## Which of the crystals of space group P1 meets a set density

The aim was to find which of 14 crystals of space group P1 had a density of 3.8 g/cm³, within 0.1 g/cm³. The density was calculated for one candidate at a time with GFN1-xTB in tblite 0.8.0.

For all candidates, the mean atomic mass was known beforehand:

| candidate | mean atomic mass (u) |
|---|---|
| In4SbAsP2 | 89.74 |
| GaB5AsN5 | 22.39 |
| Al2GaAs2P | 50.75 |
| AlGaB10As2N10 | 20.61 |
| Al3Ga2InAs2P4 | 50.75 |
| Y2Ga9InN12 | 45.34 |
| Al2Ga3InP6 | 46.98 |
| In5SbAs3P | 95.16 |
| Si9Ge3N16 | 24.81 |
| Sc2Al6Ga3InP12 | 39.48 |
| Si4Ge6SnPb | 72.84 |
| Ga6In2SbAsP6 | 64.41 |
| AlGa4InAs3P3 | 61.53 |
| In5AsP3N | 75.60 |

The search drew on earlier results for crystals of space group P1, in which a higher mean atomic mass mostly coincided with a higher density.

The first candidate was In4SbAsP2, with a calculated density of 5.2 g/cm³.

The result lay above the target. The next candidate, AlGa4InAs3P3, had a lower mean atomic mass (61.53 u) and gave 4.4 g/cm³.

A straight line through the two latest results set the target near a mean atomic mass of 40.37 u, so Sc2Al6Ga3InP12, at 39.48 u, was calculated next. It gave 3.0 g/cm³.

The result lay below the target. The next candidate, Al2GaAs2P, had a higher mean atomic mass (50.75 u) and gave 3.8 g/cm³.

It matched 3.8 g/cm³ within the tolerance, which identified it as the crystal looked for. The search took four runs.